### Adjustment of the biaxial strain in the (10-10) plane for a chosen density of Si4SnC5 (R3m)

To find the biaxial strain in the (10-10) plane that gives Si4SnC5 (R3m) a density of 4.04 g/cm³ within 0.01 g/cm³, I ran a series of GFN1-xTB calculations with tblite. I could run the calculations only at the following settings: -1, 0, +1 and +2 %.

My first calculation was made at 0 % and gave 4.16 g/cm³. It is known that stretching a crystal usually lowers its density. Because the current value was too high, this pointed to +2 % as the next setting, and the run there gave 4.04 g/cm³. Since this value lies within the tolerance, no further runs were needed, and the search took two runs in total.